## Screening crystals that contain selenium for a target band gap

This memo tracks a search over 15 crystals that contain selenium. Target band gap: 3.6 eV, within 0.1 eV. Runs use G0W0@PBE in VASP 6.6.1, one crystal at a time. The crystal structures were relaxed beforehand with PBEsol.

The mean atomic mass of each candidate is already known:

```
candidate	mean atomic mass (u)
Zn2CdSe3 (P3m1)	80.01
Na3SbSe4 (I-43m)	63.33
Zn3Te2Se (I-4m2)	88.39
Ca2TeSe (R3m)	71.68
MgSe (NiAs type)	51.64
MgCdSeS (Pmm2)	61.94
MgZn3Se2S2 (P3m1)	55.31
NaGaSe2 (I4/mcm)	62.66
LaCuSeO (P4/nmm)	74.36
Be4Te3Se (P-4m2)	62.23
ZrHf2TiSe8 (I-42m)	93.99
Y2SeO2 (I4/mmm)	57.76
Ga2Cu2SeS3 (C2)	55.21
ZrTiPb2Se6 (Cm)	102.73
Zn3HgSe2S2 (P3m1)	77.35
```

In earlier results for crystals that contain selenium, mean atomic mass and band gap mostly move in opposite directions. A higher mean atomic mass points to a smaller band gap. The next candidate is picked on that basis.

Be4Te3Se is calculated first and gives 2.8 eV.

Too low. Next is a crystal with a lower mean atomic mass: Ga2Cu2SeS3, at 55.21 u. It gives 1.1 eV.

The run on Ga2Cu2SeS3 did not follow the mean atomic mass trend. The result moved away from the target. The search goes on. Since the value is below the target, a crystal with a lower mean atomic mass is chosen next. This is MgSe (51.64 u), which gives 3.6 eV.

This is the crystal that was looked for. The search ends after three runs.